This brief looks for the strain along [100] under uniaxial stress at which Al4CuPtIr2 (Pm) has a density of 10.78 g/cm³, to within 0.01 g/cm³. The calculations use PBE and are run with VASP 6.6.1. For reference, the available settings are -2, -1, 0, +1 and +2 %, and no others.

Starting at 0 %, the calculation gives 10.83 g/cm³.

The value so far is too high. Since stretching a crystal usually lowers its density, the next run moves to +2 %, which gives 10.79 g/cm³. The value is now close enough to 10.78 g/cm³, and the search ends after two runs.